We want to know at which thickness of a film with (11-20) faces the band gap of AlAs (wurtzite) comes to 1.54 eV, allowing 0.02 eV either way. PBE calculations in Quantum ESPRESSO will tell us. For the geometry, we used structures that had already been relaxed with PBEsol. You can only run the calculation at the following settings: 4, 8, 12 and 16 Å.

The first run, at 8 Å, gives 1.68 eV. The value lies above the target, and one run alone does not show the direction. So we also calculate at 4 Å and get 2.00 eV. The direction was wrong. A run on the other side, at 16 Å, gives 1.49 eV. We know the target lies between the results at 8 Å and 16 Å. So we calculate at 12 Å, between these two, and obtain 1.54 eV. The result is within the tolerance, and the search is finished after four runs.